## Screening crystals that contain sulfur by maximum zone-centre phonon frequency without LO shift

We search 9 crystals that contain sulfur for a maximum zone-centre phonon frequency without LO shift of 3165.4 cm⁻¹, with a tolerance of 100.0 cm⁻¹, calculating one candidate at a time with r2SCAN+D3(BJ) in the unnamed plane-wave code. Earlier calculations give the mean nearest-neighbour distance of each candidate, as listed in the table below.

```
candidate  structure  mean nearest-neighbour distance (Å)
Hg3SeS2         Imm2                                2.569
ZnCu2SiS4     Pmn2_1                                2.189
AlS         P6_3/mmc                                2.305
C4S3Cl4          P-1                                1.656
PS2             C2/m                                2.091
H3C4S         P2_1/c                                1.197
MgZn3S4         P3m1                                2.334
BiSBr           Pnma                                2.747
HC5SIO        P2_1/c                                1.394
```

For crystals that contain sulfur, previous calculations suggest that as the mean nearest-neighbour distance rises, the maximum zone-centre phonon frequency without LO shift tends to fall. We choose the next candidate on that basis.

Our first candidate, BiSBr, gives 298.2 cm⁻¹. To bring the value up, we pick a crystal with a smaller mean nearest-neighbour distance: C4S3Cl4, at 1.656 Å. This gives 1423.8 cm⁻¹. The result is below the target, so we move to a crystal with a smaller mean nearest-neighbour distance. We choose H3C4S (1.197 Å), which gives 3245.6 cm⁻¹. This is the crystal we were looking for, so the search stops here.